Which of 11 crystals of space group P-3m1 that contain bromine has a band gap of 0.87 eV, give or take 0.10 eV? To answer this, we calculate the band gap of one candidate after another, using r2SCAN in VASP.

For every candidate the mean nearest-neighbour distance is known from earlier calculations, and the table below summarises these values.

```
candidate   mean nearest-neighbour distance (Å)
KAgBr2                                     3.01
KInBr2                                     3.31
Sc3C2Br                                    2.39
Cs2V2I3Br3                                 2.99
KNaBr2                                     3.08
KTlBr2                                     3.31
Cs3P2Br9                                   2.78
Cs2MgCdBr6                                 2.93
Li6Br3N                                    2.34
CsKBr2                                     3.42
CsRbBr2                                    3.53
```

For crystals of space group P-3m1 that contain bromine, earlier results suggest that a larger mean nearest-neighbour distance mostly goes with a larger band gap. This trend helps us decide which candidate to try next.

We start with Cs3P2Br9, whose band gap comes out as 1.87 eV. Since we are above the target, the next candidate should have a smaller mean nearest-neighbour distance. We choose Sc3C2Br, whose mean nearest-neighbour distance is 2.39 Å, and get 0.86 eV. That makes this crystal the one sought, and no further candidates need to be checked.